# Which pressure brings Hf (hcp) to the wanted phonon-limited resistivity at 300 K

I searched for the pressure at which the phonon-limited resistivity at 300 K of Hf (hcp) is 26.94 μΩ cm, give or take 0.07 μΩ cm, using r2SCAN in the unnamed plane-wave code. Only 0, 1, 2 and 4 GPa are available as settings for these runs.

The first run, at 0 GPa, gave 27.34 μΩ cm. After the first result came back too high at an end of the range, the search could only go one way. 2 GPa was next in line and returned 26.55 μΩ cm.

A linear estimate from the last two runs gives about 1.0 GPa. Running at 1 GPa, the nearest setting available, gave 26.94 μΩ cm. With that, the target of 26.94 μΩ cm is met within the tolerance, and the search is done.